# Strain along [100] under uniaxial stress needed for a target volume per atom in Co2Ni3Si10 (Immm)

Target: a volume per atom of 12.981 Å³ for Co2Ni3Si10 (Immm), within 0.005 Å³. Setting varied: strain along [100] under uniaxial stress. Method: SevenNet-l3i5 in SevenNet 0.13.0. The data set covers -3, -1.5, 0, +1.5 and +3 % and no other settings.

We start at 0 %. This gives 13.027 Å³. The current value is too high. The next setting is −1.5 %, because stretching a crystal usually gives it more volume. The result is 12.995 Å³. Moving further in the same direction, we run at −3 %. This gives 12.972 Å³. No setting meets the target. −3 % and −1.5 % are neighbours, and the target of 12.981 Å³ lies between their results. Neither result is within the tolerance. The closest is −3 %, with 12.972 Å³. A straight line between the two results reaches 12.981 Å³ at about −2.4 %.